# Tuning the band gap of AlAs (zinc blende) through the pressure

At which pressure does the band gap of AlAs (zinc blende) reach 1.417 eV, within 0.005 eV? We answer this with a series of PBEsol calculations in PySCF. All structures had previously been relaxed with PBE, a different method from the one used for the properties. Only the settings 0, 1, 2 and 4 GPa were available for the calculations, and any answer must be drawn from them.

At 0 GPa, the initial run gives 1.524 eV. With the first run at a limit of the range and its value too high, the search could move in one direction only. It turned next to 1 GPa, and the result was 1.497 eV. The straight line through the two latest points crosses the target at about 4.0 GPa, and the nearest available setting, 4 GPa, yields 1.419 eV. That is close enough to the target of 1.417 eV, and the search is complete after three runs.